The aim was to find the share of P replaced by As at which the formation energy of ZnGeP2 (I-42d) reached -0.1925 eV/atom, within 0.0030 eV/atom. Calculations with PBE in the unnamed plane-wave code were used. Runs were possible only at 0, 25, 50, 75 and 100 %.

The first run, at 100 %, gave -0.1646 eV/atom. The search opened at an extreme setting. The value there exceeded the target, so the next run moved inward to 75 %, which yielded -0.1782 eV/atom.

A linear estimate from the last two runs put the target near 49 %. The run at 50 %, the closest setting available, gave -0.1910 eV/atom. As this lay within the tolerance, the search stopped here, having used three runs.